Searching crystals of space group P3m1 for a given minimum direct gap

Let's find a crystal among 15 crystals of space group P3m1 whose minimum direct gap is 1.6 eV, within 0.1 eV. We run VASP with r2SCAN on one candidate at a time. The geometry of each crystal comes from an earlier relaxation with PBE+D3(BJ). The table below gives the mean atomic mass of each candidate, which we know in advance.

```
candidate    mean atomic mass (u)
ZrSnSeS3                       64
MoSnTeO8                       43
ScAlO3                         24
Al2SeS                         41
W3MoSe2S6                      83
ZrAsBr                         82
HfPtSe3S                      107
TiPI                           69
HfSeS                          97
WMo3Se5S3                      80
SiPbP2                         74
WMoTeSe3                      107
In2SeS                         85
GaIn3Te2Se2                   103
HfSnSe3S                       94
```

Earlier results give a useful rule for crystals of space group P3m1: where the mean atomic mass is higher, the minimum direct gap is mostly smaller. We let this guide the choice. We begin with ZrAsBr. The calculation gives 1.9 eV. The result exceeds the target, so a higher mean atomic mass is needed. HfSnSe3S has 94 u and gives 1.6 eV. That settles it: this is the crystal we were looking for, found after two runs.